Which of the indium-doped crystals meets a target change in volume per atom?

Among 10 indium-doped crystals, we seek one with a change in volume per atom of 0.74 % to within 0.06 %, calculating the change in volume per atom with LDA in CP2K for one candidate at a time.

The candidates are listed below together with their distance to the site's neighbours, as obtained in earlier calculations.

```
candidate    crystal structure                                                                defect  mean distance to neighbours (Å)
ZnCu2GeS4               Pmn2_1                                            In-doped, cell of 32 atoms                           2.4297
MoSeS                     P3m1                                            In-doped, cell of 36 atoms                           2.7031
AlBiO3                     R3c                                            In-doped, cell of 40 atoms                           2.1018
Cd2HgS3                   Imm2  In-doped, −0.75% biaxial strain in the (001) plane, cell of 30 atoms                           2.4897
GaAs               zinc blende                                            In-doped, cell of 54 atoms                           2.5639
GeSb2Te4                   R3m                                            In-doped, cell of 28 atoms                           2.9178
NiSnSb2                    R3m                                            In-doped, cell of 28 atoms                           2.9774
Si3Ge7                     R3m                                            In-doped, cell of 30 atoms                           2.5431
Al2CdS4                 spinel                                            In-doped, cell of 28 atoms                           2.5751
Al2Ga3As2P3                R3m                                            In-doped, cell of 30 atoms                           2.5518
```

For indium-doped crystals, earlier data suggest that the change in volume per atom is mostly smaller where the distance to the site's neighbours is larger, which is used to direct the search.

We begin with In-doped GaAs, for which the change in volume per atom is 0.86 %. With the value too high, a larger distance to the site's neighbours is sought, and In-doped Al2CdS4 (2.5751 Å) is selected. It returns 2.21 %. For In-doped Al2CdS4, the value departed from the target rather than approaching it, which shows that the distance to the site's neighbours is not the sole factor. Further candidates are considered. Since the result lies above the target, the next candidate should have a larger distance to the site's neighbours. The choice is In-doped GeSb2Te4 (2.9178 Å), giving 0.75 %. As this matches the target within the tolerance, the crystal sought has been found and the search terminates.